This part of the report searches 10 crystals that contain selenium for one with an effective hole mass of 0.67 mₑ, within 0.03 mₑ, and the effective hole mass of each candidate is calculated in turn with r2SCAN in GPAW. All calculations were done on structures that had previously been relaxed with PBE. For each of the candidates, the minimum direct gap had already been calculated previously, and the values are listed below.

| candidate | minimum direct gap (eV) |
|---|---|
| Al2SeS (Pmn2_1) | 2.1 |
| Ge4Se5S3 (C2) | 2.2 |
| GaCuSe2 (I-42d) | 0.3 |
| In2SeS (Pmn2_1) | 1.8 |
| SnSe2 (I-42d) | 1.7 |
| Ge6SnTe6Se (Cm) | 0.5 |
| ZnSnSeS (P3m1) | 1.4 |
| Mg2ZnCdSe4 (P4mm) | 1.0 |
| GeSe2 (I-42d) | 2.1 |
| Mg3Se2S (P3m1) | 3.3 |

Earlier results for crystals that contain selenium show that those with a larger minimum direct gap mostly also have a larger effective hole mass, and this trend was used to guide the choice of candidates. I started with Al2SeS, and its effective hole mass comes out as 0.97 mₑ. The value is above the target, so the search moves to a candidate with a smaller minimum direct gap. This is ZnSnSeS, whose minimum direct gap is 1.4 eV, and it gives 0.58 mₑ. Drawing a straight line through the last two results, the target would be reached at a minimum direct gap of about 1.6 eV, so the nearest remaining candidate, SnSe2 (1.7 eV), was calculated next and gives 0.56 mₑ. Against the rule of thumb, SnSe2 moved the result further from the target, which shows that the minimum direct gap alone does not decide the outcome, and the search goes on. Since the result is too low, I chose a crystal with a larger minimum direct gap next, namely In2SeS (1.8 eV), and it gives 0.68 mₑ. This meets the target of 0.67 mₑ within the tolerance, so the search ends with this crystal after four runs.